The pressure at which the lattice parameter c of LiInO (C2/m) comes to 8.7425 Å, within 0.0200 Å, is sought. Calculations were performed with PBE in the unnamed code. No settings other than 0, 2, 4 and 8 GPa were considered in the calculations.

The search is started at 2 GPa, where 8.6496 Å is obtained.

The next run used 0 GPa, which gave 8.7462 Å. This setting was chosen on the side indicated by physics, since pressure usually shortens the lattice parameters and the preceding value was too low.

The target 8.7425 Å is thereby reached within the tolerance, and no further runs were made.